Matching a target mean nearest-neighbour distance in TaNbC2 (P-6m2) by varying the biaxial strain in the (0001) plane

The question here is at which biaxial strain in the (0001) plane the mean nearest-neighbour distance of TaNbC2 (P-6m2) reaches 2.0963 Å, within 0.0030 Å. We answer it with LDA calculations in the unnamed code. Only the settings -0.8, 0, +0.8 and +1.6 % were available for the runs.

The first run, at 0 %, gives 2.1140 Å.

With the value too high, the choice of the next setting follows from the fact that stretching a crystal usually moves its atoms apart. Accordingly, −0.8 % is tried next, and it yields 2.0971 Å. Since this matches the target of 2.0963 Å within the tolerance, no further runs are needed.